Choice of the pressure for a given density of TiTa2NbN4 (P2/m)

Calculations with r2SCAN in VASP are used to find at which pressure the density of TiTa2NbN4 (P2/m) comes to 11.318 g/cm³, within 0.010 g/cm³. The available settings are 0, 1.5, 3 and 6 GPa. No other settings can be run.

First run: 3 GPa, giving 11.215 g/cm³. The value so far is too low. Since pressure raises the density, the next setting is 6 GPa. It gives 11.314 g/cm³. That is close enough to 11.318 g/cm³. No further runs are needed.